Which of 13 crystals that contain palladium has a density of 10.538 g/cm³, within 0.200 g/cm³? To find out, the density is calculated with SevenNet-l3i5 in SevenNet 0.13.0 for one candidate at a time.

Each candidate's mean atomic mass is known beforehand and appears in the table below.

| candidate | mean atomic mass (u) |
|---|---|
| Cu6PdSn (P4/mmm) | 76 |
| La4Pd3O10 (I4/mmm) | 61 |
| PdSi (NiAs type) | 67 |
| EuAl9CoPd (P-6m2) | 47 |
| SrPdO2 (P4/mmm) | 57 |
| Fe3Ni7PdPt (Pmmm) | 73 |
| NiPd2Sn (P4/mmm) | 98 |
| PdRu3Si2Ge2 (Pm) | 76 |
| CoNiPd2 (Cm) | 83 |
| LaInPd2 (P6_3/mmc) | 117 |
| V2Pd3PtGe2 (Pm) | 95 |
| LiPd (CsCl type) | 57 |
| ScPd3 (Cu3Au type) | 91 |

Within crystals that contain palladium, earlier results show the density mostly rising as the mean atomic mass does, so that a higher mean atomic mass points to a higher density. This guides the selection. A first calculation, for Cu6PdSn, yields a density of 9.274 g/cm³. Being too low, the value points to a higher mean atomic mass. Accordingly, ScPd3 (91 u) is calculated next, giving 9.345 g/cm³. This is too low, so a crystal with a higher mean atomic mass comes next: V2Pd3PtGe2, with 95 u. It gives 10.529 g/cm³. With this result inside the tolerance, the search among the crystals stops here.